Tuning the density of AlInAsP (P3m1) through the biaxial strain in the (0001) plane

Using PBEsol in VASP 6.6.1, we search for the biaxial strain in the (0001) plane at which the density of AlInAsP (P3m1) equals 4.215 g/cm³ to within 0.007 g/cm³. The calculations, however, can be carried out only at -0.75, 0, +0.75 and +1.5 %, so any answer has to come from among these settings.

The first run, at 0 %, gives 4.265 g/cm³.

So far the result is too high. Physics tells us that stretching a crystal usually lowers its density, and following that hint we move to +0.75 %, where the value comes out at 4.218 g/cm³. Since this is within the tolerance of the target, the search ends at this point.